# Screening crystals of space group C2/m for a desired band gap

Which of 13 crystals of space group C2/m has a band gap of 1.4 eV, within 0.1 eV? The band gap is calculated with PBEsol in CP2K, one candidate at a time. For each candidate, previous calculations provide the formation energy, as shown below.

```
candidate      formation energy (eV/atom)
Ta2As3                            -0.3577
Ge3Te2Se                          -0.1696
HfTa3O8                           -2.9296
Li5ReO6                           -2.0972
VW2Si6                            -0.4285
Na4Cr2NiPdF14                     -2.3783
BaW2O6                            -2.4883
TaPt2Te6                          -0.2158
Mo2As3                            -0.2358
LaScO3                            -3.4984
MgSnO3                            -1.9165
RuGe                              -0.0489
Cd2P2O7                           -1.9227
```

Earlier results for crystals of space group C2/m show that those with a higher formation energy mostly have a smaller band gap. This guides the choice of candidates.

The calculation for Cd2P2O7, the first candidate, gives a band gap of 2.8 eV.

This is too high, so a crystal with a higher formation energy is taken next: Ta2As3, whose formation energy is -0.3577 eV/atom. It gives 0.0 eV.

As the value is below the target, MgSnO3 is tried next, having a lower formation energy (-1.9165 eV/atom). It yields 1.4 eV.

The crystal therefore meets the requirement, and the search stops after three runs.